Which value of the pressure brings Cs2SnCl6 (Fm-3m) to the wanted mean nearest-neighbour distance

I wanted to find the pressure at which Cs2SnCl6 (Fm-3m) has a mean nearest-neighbour distance of 2.696 Å (tolerance 0.002 Å), so I ran UPET with PET-OMAD-S at several settings. The settings available to me are 0, 0.5, 1 and 2 GPa, and nothing in between.

The first calculation was at 0 GPa. It came out at 2.720 Å. The last result was too high, and since pressure usually brings the atoms closer together, 0.5 GPa was the sensible next setting. That run gave 2.706 Å. A linear estimate from the two latest runs gives about 0.86 GPa. The nearest available setting is 1 GPa, and there the result was 2.696 Å. Close enough to the target, so I stopped here.